Which of these 10 crystals of space group C2/m reaches an effective electron mass of 0.45 mₑ, within 0.01 mₑ? Candidates are calculated singly with PBE in CP2K. Below, band gap for each candidate, taken from earlier calculations.

| candidate | band gap (eV) |
|---|---|
| K4NaCl5 | 4.976 |
| TlAu3S2 | 0.727 |
| MgZnSiO4 | 2.961 |
| YGaO3 | 3.135 |
| LuGaAg2O4 | 0.969 |
| CaMg2AsN | 0.607 |
| Cs4RbF5 | 5.291 |
| LuAlSi2O7 | 4.679 |
| Hf3SnO8 | 2.511 |
| YIn3N4 | 0.315 |

Earlier results for crystals of space group C2/m show band gap and effective electron mass mostly rising together: a larger band gap, a larger effective electron mass. The next candidate is chosen accordingly.

First, YIn3N4. Its effective electron mass comes out as 0.08 mₑ. Since the value is too low, K4NaCl5 follows, its band gap being larger at 4.976 eV. It yields 0.45 mₑ. This is the crystal sought, found after two runs.